One candidate at a time, the bulk modulus is calculated with MACE-MPA-0+D3(BJ) in MACE until one of 13 crystals that contain gallium gives 49.0 GPa within 5.0 GPa.

Mean nearest-neighbour distance of each candidate, from earlier calculations:

```
candidate    structure  mean nearest-neighbour distance (Å)
AlGaP2S8            C2                                 2.09
Mg2ScGa3O8          Cm                                 1.95
GaSiO3           P-31m                                 1.82
Ga5In3TeSe7         Cm                                 2.52
GaBSbP            P3m1                                 2.16
AlGaIn8Sb10         Cm                                 2.75
AlGa5SbAs5          P2                                 2.47
Sc3GaN4           Cmmm                                 2.19
Ga3In3TeSe5         Cm                                 2.55
YGaO3              R32                                 2.08
Ga2Tl2TeSe3       P3m1                                 2.63
Y2GaInO6         P-6m2                                 2.07
GaInSb2            R3m                                 2.70
```

For crystals that contain gallium, mean nearest-neighbour distance and bulk modulus have mostly moved in opposite directions in earlier results: a larger mean nearest-neighbour distance, a lower bulk modulus. Candidates are picked accordingly.

Run 1: GaSiO3. Result 145.5 GPa. Since the value is above the target, Sc3GaN4 follows, with its larger mean nearest-neighbour distance of 2.19 Å. It gives 219.1 GPa. The result for Sc3GaN4 moved away from the target, against the rule of thumb. The mean nearest-neighbour distance is not all that counts. Since the value is above the target, AlGaIn8Sb10 follows, with its larger mean nearest-neighbour distance of 2.75 Å. It gives 46.8 GPa. This crystal meets the target within tolerance, found after three runs. End of search.